**Finding the strain along [0001] under uniaxial stress that gives HfSiC2 (P3m1) a target effective hole mass**

At which strain along [0001] under uniaxial stress does the effective hole mass of HfSiC2 (P3m1) come to 0.859 mₑ, within 0.060 mₑ? To answer this, r2SCAN calculations are run in VASP at several settings. Calculations are possible at -2, -1, 0, +1 and +2 %. Settings in between these values are not covered.

The search starts at 0 %, where the result is 1.066 mₑ. The result lies above the target. With only one run, the direction is not yet known, so the next run is placed at -1 %. It gives 1.477 mₑ.

The last step went the wrong way, so the next run is at +1 %, on the other side. It gives 0.836 mₑ. The search is complete after three runs, because this value is within the tolerance. If the results are interpolated, the setting for exactly 0.859 mₑ comes out at about +0.90 %.

Here is the complete set of runs from this workflow, arranged by the order of execution.

| strain (%) | hole mass (mₑ) |
|---|---|
| 0 | 1.066 |
| -1 | 1.477 |
| 1 | 0.836 |